Calculations with PBE in VASP are used to find out which share of S replaced by Se brings the mean nearest-neighbour distance of HfS2 (single layer) to 2.6159 Å, to within 0.0070 Å. Calculations can only be carried out at the following settings: 0, 25, 50, 75 and 100 %.

The value at 50 %, the first setting tried, is 2.5946 Å.
This is too low, and one run alone does not show which way to go, so a second run is made at 0 %. It gives 2.5513 Å.
From the last two runs, a straight line would reach the target near 75 %. Since the nearest available setting is 75 %, the next run uses it and gives 2.6153 Å.
The result is within the tolerance, so the search is complete after three runs.